Which strain along [0001] under uniaxial stress brings the volume per atom of MgZnSe2 (R3m) to 24.41 Å³, within 0.02 Å³, can be answered with PBEsol calculations in VASP, and that is what was done here. Only -1.5, 0, +1.5 and +3 % are available as settings for the runs.

Starting at 0 %, the calculation yields 24.23 Å³. At this point the result is too low. We know that stretching a crystal usually gives it more volume, so the search moves to +3 %, and that run gives 24.57 Å³. From a straight line through the last two runs, the target should be met at around +1.6 %. The closest setting is +1.5 %, and it gives 24.40 Å³. That is within the tolerance of the target, so the search stops here.